I look among 11 crystals of space group I4/m for one with a formation energy of −0.728 eV/atom within 0.090 eV/atom, calculating each candidate in turn with HSE06 in the unnamed plane-wave code.

The table gives the mean nearest-neighbour distance of each candidate, taken from earlier calculations.

```
candidate  mean nearest-neighbour distance (Å)
Hf5Se4                                    2.75
Hf5Te4                                    2.92
Au4W                                      2.82
Mg4VO5                                    2.09
Hf5S4                                     2.63
Pt4W                                      2.73
Ca2TiPtO6                                 2.03
CdSn4Se5                                  2.87
Ba4CaO5                                   2.57
Sr2LiRuO6                                 2.02
Sr2AgSbO6                                 2.11
```

For crystals of space group I4/m, a larger mean nearest-neighbour distance has mostly gone with a higher formation energy in earlier results, and this guided my choice.

The first candidate is Ba4CaO5, with a formation energy of −2.589 eV/atom. The result is too low. I move to a larger mean nearest-neighbour distance and try Hf5Te4 (2.92 Å), which gives −0.745 eV/atom. With this result, the search is complete. This is the crystal I was after.